### Finding the biaxial strain in the (001) plane that gives SrF2 (fluorite) a chosen volume per atom

For SrF2 (fluorite), the volume per atom should reach 17.080 Å³, within 0.020 Å³. The task is to find the biaxial strain in the (001) plane at which this happens. Each run is a MACE-MPA-0 calculation in MACE. Runs are possible only at the following settings: 0, +0.5, +1 and +1.5 %.

The first run, at 0 %, gives 16.965 Å³. So far the result is too low. Since stretching a crystal usually gives it more volume, the next setting should be +0.5 %. The run with +0.5 % gives 17.083 Å³. The target of 17.080 Å³ is met within the tolerance. The search took two runs.